Out of 11 crystals that contain sulfur, we want the one with a band gap of 1.1 eV, within 0.1 eV. Candidates are calculated in turn with mBJ, using VASP. The crystal structures were relaxed beforehand with rev-vdW-DF2, a different method from the one used here.

For all candidates the mean atomic mass is known in advance:

```json
[
  {"candidate": "MoS2 (P6_3/mmc)", "mean atomic mass (u)": 53.36},
  {"candidate": "Ge2TeS (R3m)", "mean atomic mass (u)": 76.23},
  {"candidate": "Pb8Se5S3 (Pm)", "mean atomic mass (u)": 134.29},
  {"candidate": "GeSnS2 (P4mm)", "mean atomic mass (u)": 63.86},
  {"candidate": "WMo3S8 (Imm2)", "mean atomic mass (u)": 60.68},
  {"candidate": "Sn3SO6 (P2_1/m)", "mean atomic mass (u)": 48.42},
  {"candidate": "WMoTe3S (P3m1)", "mean atomic mass (u)": 115.77},
  {"candidate": "GeSnS4 (P-3m1)", "mean atomic mass (u)": 53.26},
  {"candidate": "Ge3SO6 (P2_1/m)", "mean atomic mass (u)": 34.59},
  {"candidate": "Cd3SO6 (P2_1/m)", "mean atomic mass (u)": 46.53},
  {"candidate": "MnPS3 (C2/m)", "mean atomic mass (u)": 36.42}
]
```

The choice follows a trend seen for crystals that contain sulfur. Earlier results show that a higher mean atomic mass mostly comes with a smaller band gap. Starting with Sn3SO6, we get 2.7 eV. Above the target, so a higher mean atomic mass is next: WMoTe3S with 115.77 u. Result: 0.6 eV. Below the target, so a lower mean atomic mass is next: GeSnS2 with 63.86 u. Result: 0.6 eV. That is too low, so the next pick has a lower mean atomic mass: GeSnS4, at 53.26 u. It gives 1.4 eV. A linear estimate through the last two points suggests a mean atomic mass near 57.23 u. WMo3S8, with 60.68 u, is the nearest candidate left, and it gives 1.1 eV. That matches the target 1.1 eV within the tolerance, so this is the crystal we wanted.